### A screen of crystals of space group R-3m that contain gold for a chosen bulk modulus

We search 10 crystals of space group R-3m that contain gold for one with a bulk modulus of 104.95 GPa to within 2.00 GPa. Candidates are calculated one after another using PET-MAD-S 1.6 in UPET 0.3.1. The table below lists the formation energy of the candidates, as obtained in earlier calculations.

| candidate | formation energy (eV/atom) |
|---|---|
| AlGaAu | -0.352 |
| Li7Au2N3 | -0.398 |
| Rb2KAu3Sb2 | -0.526 |
| AuPt | 0.028 |
| AuSn | -0.045 |
| Zn2Au3 | -0.058 |
| Ag3Au2 | -0.040 |
| In4AuIr | -0.324 |
| CdAu4 | -0.038 |
| CuAu6 | 0.002 |

Earlier results for crystals of space group R-3m that contain gold show a tendency for the bulk modulus to be higher when the formation energy is higher. This is used to guide the selection.

For CdAu4, the first candidate, the bulk modulus comes out as 108.91 GPa.

Since the result is too high, the next candidate should have a lower formation energy. We choose Zn2Au3, with -0.058 eV/atom, and obtain 104.58 GPa.

No further crystals need to be examined, since this one meets the target within the tolerance.